### Finding a target volume per atom for NaLiSb2F12 (R-3m) by varying the biaxial strain in the (10-10) plane

Our question is simple to state: what biaxial strain in the (10-10) plane brings the volume per atom of NaLiSb2F12 (R-3m) to 17.43 Å³, to within 0.02 Å³? Calculations with PBE in VASP will tell us. Runs are available at -0.8, 0, +0.8 and +1.6 % and at no other settings.

We start at 0 % and get 17.29 Å³.

It helps to recall that stretching a crystal usually gives it more volume. With the value too low, this points us toward +1.6 %, which gives 17.55 Å³.

A straight line through the last two runs reaches the target at about +0.86 %. The nearest available setting is +0.8 %, which gives 17.42 Å³.

This is within the tolerance of the target, so the search ends here after three runs.